**Uniaxial stress of Al4BiSbP2 (Pmm2) as a function of strain along [010] under uniaxial stress**

For Al4BiSbP2 (Pmm2), we look for the strain along [010] under uniaxial stress that brings the uniaxial stress to -1.631 GPa, to within 0.200 GPa, using MACE-MPA-0 calculations in MACE 0.3.16. Runs can be done only at -2.4, -1.2, +1.2 and +2.4 %, and at no other settings.

The first run, at +2.4 %, gives 1.588 GPa. The value so far is too high. Since more stretching needs more tensile stress, the next run uses -1.2 %, which gives -0.806 GPa. A straight line through the last two runs reaches the target at about -2.4 %. The nearest available setting is -2.4 %, which gives -1.608 GPa. Close enough to -1.631 GPa, so no further runs are needed.